Which of 10 crystals that contain vanadium has a formation energy of −1.322 eV/atom, within 0.040 eV/atom? The formation energy is calculated with PET-OMat-S in UPET for one candidate at a time.

The following table reports the volume per atom of each candidate from earlier calculations.

\begin{tabular}{lrr}
\hline
candidate & structure & volume per atom (Å³) \\
\hline
Ti2VCN2 & I4/mmm & 9.5 \\
VIn2CS & P-6m2 & 19.3 \\
VW2Si6 & C2/m & 13.4 \\
V3Sn & P6\_3/mmc & 15.7 \\
Li2VSe2 & Fmm2 & 20.6 \\
TiVSiGe & Pmmm & 14.6 \\
LaVN2 & P4/mmm & 14.2 \\
Zr3V3C4 & P3m1 & 13.3 \\
Ta3VN2 & P3m1 & 12.8 \\
Na2VCS & P-6m2 & 20.1 \\
\hline
\end{tabular}

The choice of candidates is guided by earlier results for crystals that contain vanadium, in which a larger volume per atom mostly coincides with a higher formation energy.

The first candidate is VIn2CS, with a formation energy of 0.184 eV/atom. The result lies above the target. The search therefore moves to Ti2VCN2, whose volume per atom is smaller at 9.5 Å³, and obtains −1.319 eV/atom. This crystal matches the target −1.322 eV/atom, so the search stops here after two runs.